## Screening of crystals of space group P4/mbm for a target density of states near the Fermi level

Among 11 crystals of space group P4/mbm, a crystal with a density of states near the Fermi level of 1.122 states/eV per atom, within 0.030 states/eV per atom, is sought. Candidates are calculated one after the other with PBE in VASP 6.6.1. Values of mean nearest-neighbour distance from earlier calculations are given below for each candidate.

| candidate | mean nearest-neighbour distance (Å) |
|---|---|
| Ta3Ga2 | 2.5770 |
| Zr3Ga2 | 2.7247 |
| Mg2Ni2Sn | 2.5895 |
| Y2AgGe2 | 2.7611 |
| La3Si2 | 2.9085 |
| La2MgCu2 | 2.9396 |
| Gd2AgGe2 | 2.7837 |
| Zn3Ge2 | 2.6623 |
| Zr2InCo2 | 2.6734 |
| Sc2Au2Sn | 2.8555 |
| GdB2C2 | 1.7647 |

The selection is guided by a trend seen in earlier results for crystals of space group P4/mbm: where the mean nearest-neighbour distance is larger, the density of states near the Fermi level is mostly higher as well. A first calculation was made for Mg2Ni2Sn, giving 0.605 states/eV per atom. The value is too low. The search moves to a larger mean nearest-neighbour distance. For La3Si2, with 2.9085 Å, the result is 1.117 states/eV per atom. With this result, the crystal sought is identified, and the search is stopped.